# Screening of crystals of space group I-4 for a target volume per atom

Target: a volume per atom of 34.94 Å³, within 0.70 Å³. Candidates: 11 crystals of space group I-4. Method: SevenNet-l3i5 in SevenNet 0.13.0, one candidate per run. Candidates and their known mean atomic masses:

| candidate | mean atomic mass (u) |
|---|---|
| GaInCu2Te4 | 103 |
| AlGaAg2S4 | 55 |
| Ca2TiGeN4 | 32 |
| GeSnO4 | 43 |
| In2CuAgSe4 | 90 |
| ScAlCdTe4 | 99 |
| SrCaWMoO8 | 45 |
| LiSiBSe4 | 52 |
| YNbGe2O8 | 38 |
| ScSbO4 | 38 |
| SiGeSn2O8 | 39 |

Earlier results for crystals of space group I-4 show that those with a higher mean atomic mass mostly have a larger volume per atom. This guides the choice of candidates.

First run: AlGaAg2S4, with a volume per atom of 21.95 Å³.

Since the value is below the target, ScAlCdTe4 is chosen next for its higher mean atomic mass of 99 u. It yields 35.40 Å³.

This meets the target of 34.94 Å³, so the search ends with this crystal after two runs.